The aim is a crystal with a mean nearest-neighbour distance of 2.670 Å, within 0.030 Å, chosen from 10 crystals of space group P-43m. Candidates are calculated one by one with rSCAN in VASP 6.6.1. The following table gives the mean atomic mass of the candidates, which is known beforehand.

| candidate | mean atomic mass (u) |
|---|---|
| LiBF4 | 15.6 |
| Be4Te3Se | 62.2 |
| Ga3AlAs4 | 67.0 |
| In3BP4 | 59.9 |
| Ga4SbAs3 | 78.2 |
| In7Au4Pd | 141.5 |
| LiPF4 | 19.0 |
| InAu4Pd7 | 137.3 |
| Al3GaP4 | 34.3 |
| ScIn3N4 | 55.7 |

Earlier results tell me that, for crystals of space group P-43m, the mean nearest-neighbour distance mostly follows the mean atomic mass. This guides which candidate I try next.

1. I start with In3BP4, whose mean nearest-neighbour distance comes out at 2.242 Å.
2. Too low, then. I move to Ga4SbAs3, whose mean atomic mass is higher at 78.2 u, and get 2.496 Å.
3. That is too low, so I turn to a crystal with a higher mean atomic mass: InAu4Pd7, at 137.3 u. It gives 2.661 Å.

That is within the tolerance, so this is the crystal I was looking for.